The question addressed is which pressure gives ZrTiSi2 (Pmmm) a change in volume per atom of -4.2 % to within 0.2 %. The answer comes from a series of PBEsol calculations in VASP. Runs are possible only at the following settings: 2, 4, 6 and 8 GPa.

The search begins at 8 GPa, where the calculation gives -5.4 %. With the starting setting at the edge of what is available and its result below the target, the search can only proceed in one direction. It moves to 6 GPa, where the calculation returns -4.2 %. Since the result falls inside the tolerance, the search is complete after two runs.